For Al4Ga3As6P (Cm), which share of Ga replaced by In gives a band gap of 0.74 eV, to within 0.02 eV? Calculations with PBE, run in VASP, will tell us. Calculations can only be run at the following settings: 0, 33.3, 66.7 and 100 %.

A first run at 66.7 % yields 0.89 eV. The result is above the target. To find which way to go, we make a second run at 0 %, which gives 1.17 eV. That moved the value away from the target. We therefore try the other side, at 100 %, and obtain 0.75 eV. As this falls within the tolerance, we stop the search, having made three runs in total.